**Target ionisation energy among films that contain zirconium**

An ionisation energy of 7.380 eV, within 0.200 eV, is looked for among 13 films that contain zirconium. Candidates are calculated singly with PBEsol in Quantum ESPRESSO.

From earlier calculations, the following values of band gap are available for the candidates:

| candidate | crystal structure | film | band gap (eV) |
|---|---|---|---|
| ZrSiC2(10-10) | P6_3mc | 14.2 Å | 0.24 |
| SrZrBi2(11-20) | R-3m | 4.3 Å | 0.71 |
| ZrNF(001) | P2_1/c | 7.9 Å | 1.49 |
| SrZrO3(001) | Pnma | 8.6 Å | 3.57 |
| BaZrS3(100) | Pnma | 7.1 Å | 1.58 |
| Zr5Ti5S2O18(100) | – | 10 Å, S at the surface | 2.35 |
| ZrGeTe4(110) | Cmc2_1 | 7.7 Å | 0.57 |
| Zr3W2O10(110) | – | 7 Å, W at the surface | 0.30 |
| Zr2HfS6(0001) | P-3m1 | 8.7 Å | 0.39 |
| ZrTiO4(001) | I4_1/a | 5.2 Å | 3.25 |
| ZrHfSeO3(010) | – | 10 Å, Se at the surface | 1.88 |
| ZrSiO4(100) | I-4m2 | 5.6 Å | 3.23 |
| ZrGeO4(100) | Cmmm | 13.1 Å | 1.17 |

Previous calculations on films that contain zirconium mostly show a higher ionisation energy for those with a larger band gap. The search was guided accordingly.

The first candidate is ZrHfSeO3(010), for which 6.466 eV is obtained. The value lies below the target, and a candidate with a larger band gap is taken: Zr5Ti5S2O18(100) (2.35 eV), which gives 7.187 eV. Zr5Ti5S2O18(100) meets the target with 7.187 eV, after two runs.